## Finding the thickness of a film with (001) faces at which BaS (rock salt) reaches a chosen band gap

Suppose we need BaS (rock salt) with a band gap of 2.52 eV, within 0.01 eV. Which thickness of a film with (001) faces achieves this? Calculations with r2SCAN in GPAW will tell. Calculations are available only at the following settings: 9.6, 12.9, 16.1 and 19.3 Å.

To start, we try 12.9 Å, which gives 2.47 eV. The value is too low, but one result does not show the direction. A second run at 16.1 Å gives 2.43 eV. The last step took us away from the target. At 9.6 Å, on the other side, the result is 2.52 eV. That value lies close enough to the target of 2.52 eV, and the search stops after three runs.